# Identifying crystals of four elements with a target minimum direct gap

Which of 12 crystals of four elements has a minimum direct gap of 1.852 eV, within 0.060 eV? To answer this, the minimum direct gap is calculated candidate by candidate at the PBE+D3(BJ) level using Quantum ESPRESSO. Earlier calculations provide the volume per atom for every candidate, as summarised in the following table.

```
candidate,volume per atom (Å³)
BiAsTeSe2 (R3m),26.593
K2Be2SbAs (P-6m2),24.374
LiAuICl (Pmm2),26.170
AlGaIn2N4 (Pmm2),12.926
Bi2TeSeS (R3m),28.672
AlGaSbAs (P3m1),25.680
AlIn2As2P (I-4m2),25.477
Li2Be2SbAs (P-6m2),16.125
Na2Be2SbAs (P-6m2),20.036
Al2GaBN4 (Cm),9.473
Al2GaBN4 (P-6m2),12.002
GaIn3Se2S2 (P3m1),26.324
```

For crystals of four elements, earlier data suggest that the minimum direct gap is mostly smaller where the volume per atom is larger, which is used to direct the search. The first candidate, LiAuICl, gives a minimum direct gap of 1.288 eV. With the value too low, a smaller volume per atom is sought, and Na2Be2SbAs (20.036 Å³) is selected. It returns 1.157 eV. Contrary to expectation, Na2Be2SbAs takes the result further from the target. The volume per atom is thus not all that matters, and the search proceeds. Since the result lies below the target, the next candidate should have a smaller volume per atom. The choice is AlGaIn2N4 (12.926 Å³), giving 0.793 eV. The calculation for AlGaIn2N4 runs against the rule of thumb, moving away from the target, so the volume per atom cannot be the only guide. We continue with the remaining candidates. Since the result lies below the target, the next candidate should have a smaller volume per atom. The choice is Al2GaBN4 (Cm) (9.473 Å³), giving 2.990 eV. A linear estimate based on the two latest results gives a volume per atom of about 11.262 Å³. The closest remaining crystal, Al2GaBN4 (P-6m2) (12.002 Å³), yields 1.869 eV. Agreement with 1.852 eV is achieved within the tolerance, identifying this crystal as the one sought.